We search 11 crystals of space group R3m for one whose density equals 3.967 g/cm³ within 0.200 g/cm³. Each candidate in turn gets a calculation with PET-MAD-S 1.6 in UPET.

For every candidate, we already know the mean atomic mass, listed here:

```
candidate    mean atomic mass (u)
Re3MoTe4S4                  107.8
AlGa3InP5                    50.6
Li3ZnSn                      41.0
HgCdTe2                     142.1
MgSnSeC                      58.5
ZnPbSe2                     107.6
Cd2Sn2Se3S                   91.4
AlInTeC                      70.4
Al3GaInAs5                   64.0
Hg3PbTe2Se2                 152.8
Tl3Se3N                     123.4
```

Earlier results for crystals of space group R3m show that those with a higher mean atomic mass mostly have a higher density, and this guides the choice of the next candidate.

The search starts with HgCdTe2, whose density comes out as 6.673 g/cm³.

Too high, so we pick a crystal with a lower mean atomic mass, namely Cd2Sn2Se3S at 91.4 u. It yields 6.224 g/cm³.

Since the value is too high, we choose Li3ZnSn, with a lower mean atomic mass of 41.0 u. The calculation gives 4.078 g/cm³.

With this result, the search has found the crystal it needs.